Calculations with PBEsol in VASP 6.6.1 are used to find at which pressure the volume per atom of TiWC (P3m1) comes to 11.867 Å³, within 0.020 Å³. Runs could be performed at 0, 2.5, 5 and 10 GPa and at no other settings.

To begin with, a run at 0 GPa gives 12.311 Å³. The value so far was too high. Since pressure lowers the volume per atom, the next run moved to 5 GPa, which gave 12.083 Å³. Drawing a straight line through the last two results puts the target near 9.7 GPa, so the next run is at 10 GPa, the closest setting available. It gives 11.876 Å³. The result falls within the tolerance, which concluded the search.